Problem: at which strain along [010] under uniaxial stress does the uniaxial stress of FeCo3Ni3Pt (Pmm2) reach -4.86 GPa, to within 0.60 GPa? This is answered by calculations with EAM in LAMMPS. Only -2.4, -1.2, +1.2 and +2.4 % may be used as settings for the runs.

Run 1 at +1.2 %: 2.93 GPa. The current result is too high. Given that more stretching needs more tensile stress, -1.2 % is the sensible next choice, and it yields -3.09 GPa. A linear estimate from the last two runs puts the target near -1.9 %. We take the closest setting, -2.4 %, and obtain -6.25 GPa. Neither -2.4 % nor -1.2 % gives a result within the tolerance, although the target of -4.86 GPa lies between them and no setting exists in between. The closest result is that of -2.4 %, namely -6.25 GPa. A straight line through the two results meets the target at about -1.9 %.